A search among crystals of space group P6_3/mmc that contain nitrogen for a crystal with a given Young's modulus

Among 9 crystals of space group P6_3/mmc that contain nitrogen, we seek one whose Young's modulus equals 226.4 GPa within 10.0 GPa. The Young's modulus is computed with r2SCAN in the unnamed plane-wave code, for a single candidate per run. Earlier calculations already give the mean nearest-neighbour distance for every candidate. These values are collected in the following table.

```
candidate  mean nearest-neighbour distance (Å)
ScN                                     2.1435
Hf2SN2                                  2.2513
ZnWN2                                   2.1353
MgWN2                                   2.1298
TiMoN2                                  2.1452
Zr2RuN                                  2.4116
SrCuN                                   2.3714
CdWN2                                   2.1977
YN                                      2.3200
```

To guide the choice, we rely on a trend seen in earlier results for crystals of space group P6_3/mmc that contain nitrogen: where the mean nearest-neighbour distance is larger, the Young's modulus is mostly lower.

1. Run 1: YN, which gives 146.2 GPa.
2. The result is below the target. We therefore choose a candidate with a smaller mean nearest-neighbour distance, namely Hf2SN2 (2.2513 Å), and obtain 206.1 GPa.
3. A straight line through the last two results puts the target at a mean nearest-neighbour distance of about 2.2280 Å. Of the remaining candidates, CdWN2 (2.1977 Å) comes nearest. It gives 232.5 GPa.

This value matches the target of 226.4 GPa, so the crystal is the one sought, and we stop here.